The question is at which biaxial strain in its plane the film height of HfSn3Se6S2 (single layer) reaches 3.174 Å, within 0.005 Å. Calculations with PBEsol in GPAW answer it. Only the settings -1.5, -0.75, 0, +0.75 and +1.5 % are available for runs.

At 0 %, the first run gives 3.224 Å.
This value is too high. One run does not show which way to go. A second run is therefore made at +1.5 %. It gives 3.176 Å.
This value is within the tolerance around the target of 3.174 Å. The search is complete after two runs.